In this exercise we search among 14 crystals that contain strontium for one whose volume per atom is 21.4 Å³ within 0.7 Å³. Each candidate is calculated in turn with PBEsol in SIESTA 5.4.2. For each candidate we already know the mean atomic mass, as shown in the following table.

```
candidate   structure  mean atomic mass (u)
SrHfAl2O6      P4/mmm                    42
SrLiAs          P-6m2                    56
SrCuPdGe2       I-4m2                    81
SrTl        CsCl type                   146
SrSn2PbO6      P4/mmm                    63
Sr4Bi2PN         Amm2                   102
Sr2ScNbO6      P4/mmm                    41
SrTiCu2Se4       Ama2                    72
Ba2SrO3         P-3m1                    68
SrZrZn4Sb4       P2/m                    93
Sr2CrN3           P-1                    45
SrTiO3           P4mm                    37
SrMg2N2         P-3m1                    33
Sr3Zr2NbO9     P4/mmm                    45
```

Earlier results for crystals that contain strontium show that those with a higher mean atomic mass mostly have a larger volume per atom, and we use this to guide the choice among the candidates.

The search opens with Sr3Zr2NbO9, whose volume per atom is 13.7 Å³. That falls short, so we pick a candidate with a higher mean atomic mass, namely SrCuPdGe2 (81 u), which yields 19.0 Å³. The straight line through the two latest results meets the target at a mean atomic mass of about 97 u. Among the remaining crystals SrZrZn4Sb4, with 93 u, is closest, and its result is 24.4 Å³. We now check whether any candidate remains worth computing. The results collected so far, interpreted through the rule that guided the search, indicate that the wanted crystal has a mean atomic mass between 81 u and 93 u. Among the untried candidates there is none with a mean atomic mass in that range, so the search for 21.4 Å³ ends here after three runs. The closest value we reached was 19.0 Å³, belonging to SrCuPdGe2.